This part of the data set records a search for the strain along [100] under uniaxial stress that brings the transverse strain of Nb2ReMoS8 (Pmm2) to 0.285 %, to within 0.030 %, using calculations with PBE+D3(BJ) in VASP. Runs can be carried out at -1.6, -0.8, +0.8 and +1.6 % and at no other settings.

The first run, at -0.8 %, gives 0.136 %.

The result up to here was too low. Given that a crystal that is stretched in one direction usually shrinks across it, the appropriate next setting was -1.6 %, and it gave 0.265 %.

With this the search was complete, since the result is within the tolerance.